Which of 8 crystals of space group P4/mmm that contain oxygen has an elastic constant C13 of 77.7 GPa, within 2.0 GPa? The elastic constant C13 is calculated for one candidate at a time with HSE06 in the unnamed plane-wave code.

The formation energy of every candidate is known from earlier calculations and listed below.

| candidate | formation energy (eV/atom) |
|---|---|
| SrYFe2O5 | -2.4618 |
| Sr6SiGeO2 | -1.3974 |
| Ca6SiGeO2 | -1.5527 |
| InSb2BrO4 | -1.2788 |
| Ba6SiGeO2 | -1.2962 |
| Ca2Ti2O5 | -2.9695 |
| CaYFe2O5 | -2.4014 |
| Sr2Ti2O5 | -2.9923 |

Earlier calculations on crystals of space group P4/mmm that contain oxygen show formation energies and elastic constants C13 mostly moving in opposite directions: a higher formation energy tends to come with a lower elastic constant C13. The search relies on this.

For Ca2Ti2O5, the first candidate, the calculated elastic constant C13 is 75.3 GPa. The last result is below the target, so Sr2Ti2O5 follows, whose formation energy of -2.9923 eV/atom is lower. It yields 76.8 GPa. This crystal is the match, and the search concludes.